Tuning the mean nearest-neighbour distance of TaSi7C8 (R3m) by strain along [0001] under uniaxial stress

The aim of this series is to determine at which strain along [0001] under uniaxial stress the mean nearest-neighbour distance of TaSi7C8 (R3m) reaches 1.910 Å, within 0.001 Å. Calculations with PET-MAD-S 1.6 in UPET 0.3.1 are used to answer this. Calculations can be carried out only at the following settings: 0, +0.8, +1.6 and +2.4 %.

The initial run was made at +1.6 % and produced 1.907 Å.

It is established that stretching a crystal usually moves its atoms apart. Given that the value so far is too low, the next setting to examine is +2.4 %, and its result is 1.910 Å.

With 1.910 Å at +2.4 %, the target has been met, after two runs.